The task is to find, among 12 crystals of space group Imma, one whose density is 8.2 g/cm³ to within 0.3 g/cm³. Each candidate is calculated in turn with PET-OMAD-S in UPET 0.3.1.

We already know the mean atomic mass of all candidates:

| candidate | mean atomic mass (u) |
|---|---|
| ZnCuAg | 78.93 |
| AlPtPb | 143.09 |
| WO3 | 57.96 |
| Sn | 118.71 |
| MgPtPb | 142.19 |
| HfSnSe4 | 102.18 |
| SnO2 | 50.24 |
| Si2C | 22.73 |
| WSe3 | 105.19 |
| MgGa2O4 | 32.54 |
| Mg3ZnTeSe3 | 62.85 |
| TiMoN | 52.61 |

Earlier calculations on crystals of space group Imma show that the density mostly increases with the mean atomic mass. This rule, which we apply only to crystals of space group Imma, guides the choice. Our first choice is AlPtPb, which gives 12.4 g/cm³. This is too high, so we turn to a crystal with a lower mean atomic mass: ZnCuAg, with 78.93 u. It gives 8.7 g/cm³. Drawing a straight line through the last two points, we expect the target near a mean atomic mass of 70.26 u. The closest remaining candidate is Mg3ZnTeSe3, at 62.85 u, which yields 4.9 g/cm³. At this point the search stops without a match. From the results so far and the rule that guided the search, the crystal we want should have a mean atomic mass between 62.85 u and 78.93 u, yet none of the untried candidates falls in that range. The closest result came from ZnCuAg, with 8.7 g/cm³.